The aim was a volume per atom of 10.90 Å³ for Al2SiO5 (Pnnm), to within 0.02 Å³, by adjusting the biaxial strain in the (001) plane. The calculations used PBE in VASP. No settings other than -2.25, -1.5, -0.75 and 0 % can be used for the runs.

At 0 %, the calculation gives 11.03 Å³. Because stretching a crystal usually gives it more volume, and the current value is too high, the appropriate next step is -1.5 %. The run there gives 10.79 Å³.

Linearly, the target would be reached at about -0.81 %. The nearest setting available is -0.75 %, and it yields 10.91 Å³. This meets the target within the tolerance. The search is complete after three runs.

The table that follows lists each of the runs described above, in the order in which they were carried out.

| strain (%) | volume per atom (Å³) |
|---|---|
| 0 | 11.03 |
| -1.5 | 10.79 |
| -0.75 | 10.91 |